## Mean nearest-neighbour distance of C (diamond) as a function of pressure

This section determines the pressure at which the mean nearest-neighbour distance of C (diamond) reaches 1.539 Å, within 0.001 Å. The question is answered by calculations with optB86b-vdW in VASP. Calculations can be performed only at the following settings: 0, 2, 4, 6 and 8 GPa.

An initial calculation at 0 GPa yields 1.546 Å. The result so far is too high. The relation that pressure usually brings the atoms closer together determines the side on which the search continues, and the calculation at 4 GPa yields 1.541 Å. Drawing a straight line through the two most recent runs gives an estimate of about 5.6 GPa. Of the available settings, 6 GPa lies nearest, and the run there gives 1.539 Å. The target is thereby reached within the tolerance, and the search closes after three runs.